Crystals that contain rubidium screened by elastic constant C44

Calculations with MACE-MPA-0 in MACE 0.3.16 were made for one candidate after another, to find among 10 crystals that contain rubidium one with an elastic constant C44 of 65 GPa within 2 GPa. The formation energy of each candidate was known from earlier calculations and is listed in the table below.

\begin{tabular}{lrr}
\hline
candidate & structure & formation energy (eV/atom) \\
\hline
RbScSiO4 & P6\_3 & -3.047 \\
RbBiTe2 & P6\_3/mmc & -0.651 \\
Rb4HfSe4 & P-43m & -1.246 \\
RbLaHf2O6 & P4/mmm & -3.426 \\
RbScHf2O6 & P4/mmm & -3.169 \\
Rb2AgI3 & P-3m1 & -1.152 \\
RbAlGeO4 & P6\_3 & -2.423 \\
RbKNb2O6 & P4mm & -2.556 \\
RbYHf2O6 & P4/mmm & -3.305 \\
CsRbCl2 & P-3m1 & -2.024 \\
\hline
\end{tabular}

Among crystals that contain rubidium, a higher formation energy had mostly gone with a lower elastic constant C44 in earlier results, and the candidates were chosen accordingly.

Rb4HfSe4 was calculated first and gave 8 GPa.

The result fell short of the target, and RbYHf2O6, whose formation energy was −3.305 eV/atom, was chosen for its lower formation energy. It gave 66 GPa.

The result matched the target of 65 GPa within the tolerance, so this crystal was the one sought.